10 crystals with the zinc-blende structure are candidates. Goal: minimum direct gap 8.752 eV within 0.200 eV. The minimum direct gap of each is computed in turn with PBE+D4 in VASP 6.6.1.

For each candidate, the mean nearest-neighbour distance is already available from earlier calculations. Values are listed below.

| candidate | mean nearest-neighbour distance (Å) |
|---|---|
| AlSb | 2.665 |
| InP | 2.551 |
| AlP | 2.360 |
| BeS | 2.091 |
| BAs | 2.064 |
| GaAs | 2.453 |
| BP | 1.949 |
| BeTe | 2.423 |
| BN | 1.562 |
| AlN | 1.891 |

Earlier results for crystals with the zinc-blende structure show that those with a larger mean nearest-neighbour distance mostly have a smaller minimum direct gap. This guides the choice of candidates. First candidate: GaAs. Its minimum direct gap is 0.478 eV. Below target. BN, whose mean nearest-neighbour distance is smaller at 1.562 Å, gives 8.848 eV. This crystal satisfies the search for 8.752 eV. Total: two runs.